### Identification of a crystal with a specified density of states near the Fermi level among crystals of space group P6/mmm that contain copper

Which of 8 crystals of space group P6/mmm that contain copper has a density of states near the Fermi level of 0.42 states/eV per atom, within 0.02 states/eV per atom? Candidates were calculated one at a time using PBEsol in the unnamed code.

The mean atomic mass was known for each candidate in advance:

| candidate | mean atomic mass (u) |
|---|---|
| LiCu2 | 44.68 |
| Cu2W | 103.64 |
| LaCu2 | 88.67 |
| Nb4Cu3 | 80.32 |
| SrCu5 | 67.56 |
| Ta4Cu3 | 130.63 |
| LaCu5 | 76.11 |
| MgCu2 | 50.47 |

Among crystals of space group P6/mmm that contain copper, earlier data showed mean atomic mass and density of states near the Fermi level mostly rising together: a higher mean atomic mass usually meant a higher density of states near the Fermi level. Candidates were picked accordingly. The initial candidate, MgCu2, yielded a density of states near the Fermi level of 0.34 states/eV per atom. The value was below the target. LaCu5 followed, with a higher mean atomic mass of 76.11 u, and yielded 0.66 states/eV per atom. The value was above the target. SrCu5 followed, with a lower mean atomic mass of 67.56 u, and yielded 0.49 states/eV per atom. Result: no crystal found. The rule used for the search, together with the results obtained, indicated a mean atomic mass between 50.47 u and 67.56 u. None of the candidates not yet tried lay within those limits. The closest was SrCu5, at 0.49 states/eV per atom. In total, three runs were made.